Finding the biaxial strain in the (100) plane that gives Mg6ZnCdSe8 (Cmmm) a chosen band gap

This search looks for the biaxial strain in the (100) plane that gives Mg6ZnCdSe8 (Cmmm) a band gap of 1.198 eV, to within 0.009 eV. Each run is an HSE06@PBE calculation in GPAW. All structures were first relaxed with LDA. The values were then calculated on these structures. Calculations are available only at -1, -0.5, 0, +0.5 and +1 %.

The search starts at 0 %. This gives 1.110 eV. This lies below the target. To find the direction, a run at +1 % follows. It yields 1.005 eV. A straight line through the last two runs reaches the target at about −0.84 %. The nearest available setting is −1 %. It gives 1.192 eV. This is close enough to the target. The search took three runs in all.